The task: find, among 11 crystals of space group C2, one with a band gap of 2.9 eV, to within 0.2 eV. Each candidate is calculated separately with PBE in CP2K 2026.2. Geometry: relaxed with r2SCAN before the calculations shown here. For every candidate, we already know the mean atomic mass:

| candidate | mean atomic mass (u) |
|---|---|
| Mg3Zn3In4N8 | 46.69 |
| Nb3AsP2 | 69.26 |
| Si3Ge3N8 | 29.59 |
| SiGe3O8 | 31.16 |
| Si11Sn | 35.64 |
| Mg3Zn3Ga4N8 | 36.67 |
| LuYTa2O8 | 62.81 |
| Si3GeO8 | 23.74 |
| Hf3Si3As8 | 87.08 |
| TaVMo8Si3Ge3 | 81.35 |
| Mg2SiSnN4 | 31.43 |

In crystals of space group C2, mean atomic mass and band gap mostly move in opposite directions: a higher mean atomic mass goes with a smaller band gap. Earlier results show this, and we use it here. We calculate Nb3AsP2 first. It gives 0.0 eV. Too low. We move to a lower mean atomic mass and pick Si11Sn, whose mean atomic mass is 35.64 u. This gives 0.6 eV. The result is below the target. Next: a crystal with a lower mean atomic mass, namely Si3GeO8 (23.74 u). Result: 5.0 eV. A straight line through the last two results reaches the target at a mean atomic mass near 29.42 u. The closest candidate still left is Si3Ge3N8 (29.59 u), which gives 3.0 eV. This crystal meets the target of 2.9 eV. The search ends after four runs.